The aim is to find the biaxial strain in the (100) plane at which FeSeS (Pmn2_1) has a density of 6.38 g/cm³, within 0.02 g/cm³. The density is calculated with PBEsol in VASP. The available settings are restricted to -2.4, -1.2, 0, +1.2 and +2.4 %.

The search starts at +1.2 %, which gives 6.28 g/cm³.

The current value is too low. Since stretching a crystal usually lowers its density, the next run moves to 0 %, which gives 6.39 g/cm³.

That lies within the tolerance, so no further run is needed. Total: two runs.

Between the runs, the interpolated setting for exactly 6.38 g/cm³ is about +0.11 %.